For Zn4Cd4Te5Se3 (Pm), which share of Zn replaced by Mg gives a lattice parameter c of 14.5803 Å? A result within 0.0200 Å counts. We find out with PET-OMat-S in UPET. Pick from 0, 25, 50, 75 and 100 %. Those are the only settings we can run.

We start at 50 %. The result is 14.8155 Å. Too high. We do not yet know which way the setting should move. A second run at 0 % gives 14.5849 Å. The search ends here, after two runs, since this result meets the target within the tolerance.